**Ionisation energy as a selection criterion for sheets that contain tellurium**

Problem: from 15 sheets that contain tellurium, find a crystal with an ionisation energy of 5.579 eV (tolerance 0.030 eV). The ionisation energy is computed with LDA in VASP for one candidate at a time. Earlier calculations give the following values of band gap for the candidates.

| candidate | form | band gap (eV) |
|---|---|---|
| InTe | 3 layers | 0.605 |
| Bi2Te2S | single layer | 0.859 |
| PtSnTeSeS2 | single layer | 0.264 |
| Mo2TeSe3 | single layer | 1.478 |
| SnTe | single layer | 0.482 |
| In2TeSe | 2 layers | 0.769 |
| Sb2TeS2 | single layer | 0.622 |
| Sc2SnTe4 | single layer | 0.356 |
| In3TeSeS | single layer | 1.528 |
| Bi3SbTe6 | single layer | 0.816 |
| Al3TeSeS | single layer | 1.673 |
| Sb4Te3S3 | single layer | 0.582 |
| SnSb2Te4 | single layer | 0.544 |
| Sc2GeTe4 | single layer | 0.650 |
| Ga3TeSeS | single layer | 1.720 |

For sheets that contain tellurium, earlier results indicate that a larger band gap mostly goes with a higher ionisation energy. The search uses this relation. The first candidate is Sb4Te3S3. Its ionisation energy comes out as 5.196 eV. This is too low, so a crystal with a larger band gap is taken next: Bi2Te2S, with 0.859 eV. It gives 5.580 eV. This matches the target of 5.579 eV within the tolerance. The crystal sought has been found.